To find a crystal among 14 crystals that contain silver whose transverse speed of sound equals 1.0 km/s within 0.1 km/s, we calculated the transverse speed of sound candidate by candidate using MACE-MPA-0 in MACE 0.3.16.

Values of the volume per atom for all candidates are available from earlier calculations and are listed below.

```
candidate,structure,volume per atom (Å³)
LuAg,CsCl type,22.715
Cs3AgGe4,Pmmn,38.387
NaAl2Ag3B2S8,C2,19.284
AgAuPd2Sn,P3m1,19.594
AgPt2IrMo4,Pmm2,15.416
AlAg2BS4,I-4,19.026
ZnAg2SiSe4,I-4,24.927
TiAlAg,I4mm,16.435
AlInAg2O4,P-31m,13.260
AgBi2,Cmcm,29.494
Al6Ni3Ag,P-3m1,14.834
CuAgO4,Imma,14.257
AlAgPt2W12,P2/m,15.700
Ag5Sn,R32,18.959
```

For crystals that contain silver, a larger volume per atom has mostly been found alongside a lower transverse speed of sound in earlier results, which informed the order in which candidates were examined. The first candidate, AlAgPt2W12, gives a transverse speed of sound of 2.3 km/s. The value exceeds the target, and we therefore selected ZnAg2SiSe4, whose volume per atom of 24.927 Å³ is larger. Its calculation gives 1.6 km/s. As the value lies above the target, the search continued with AgBi2, which has a larger volume per atom of 29.494 Å³ and gives 1.0 km/s. Its value matches the target of 1.0 km/s within the tolerance, so this is the crystal that was sought.